Search for the pressure that gives Ti3TaNb4Ru8 (P4mm) the wanted volume per atom

The aim is to find the pressure at which Ti3TaNb4Ru8 (P4mm) has a volume per atom of 14.83 Å³ (within 0.04 Å³), using r2SCAN calculations carried out with VASP. At 0, 4, 8 and 16 GPa, and at no other setting, runs could be performed.

A value of 15.28 Å³ is obtained in the first run, at 0 GPa. So far the result is too high, and pressure lowers the volume per atom. The search therefore moves to 4 GPa, where the value is 15.04 Å³. Joining the last two runs by a straight line gives an estimate of about 7.5 GPa, and the closest setting that can be used, 8 GPa, gives 14.81 Å³. The result meets the target of 14.83 Å³ within the tolerance, which ends the search.